# A target ionisation energy and where to find it among films with (110) faces that contain sulfur

The task is to find, among 8 films with (110) faces that contain sulfur, one with an ionisation energy of 5.41 eV (within 0.05 eV). Candidates are calculated one by one using LDA in VASP 6.6.1. The crystal structures were relaxed beforehand with PBE. We have the band gap for all candidates from earlier calculations. They are listed here.

```
candidate        crystal structure                    film  band gap (eV)
Ga2Ag2TeS3(110)                  –  8 Å, Te at the surface            1.6
CdS(110)               zinc blende                  14.6 Å            1.2
AlCuS2(110)                  I-42d                   9.4 Å            1.5
AgGaS2(110)                      –   8 Å, S at the surface            1.5
SnS(110)                      Pnma                   7.6 Å            1.0
PbSnS2(110)                 Pmc2_1                  14.8 Å            1.1
Pb2SeS(110)                 P4/mmm                   6.1 Å            1.3
CdBiS2Br(110)                 C2/m                   7.8 Å            1.9
```

The choice is guided by earlier results for films with (110) faces that contain sulfur. There, crystals with a larger band gap mostly had a higher ionisation energy.

We start with CdS(110) and get 6.18 eV.

The result is too high. We move to SnS(110), whose band gap is smaller at 1.0 eV, and get 5.38 eV.

This is the crystal we were looking for, so the search stops here.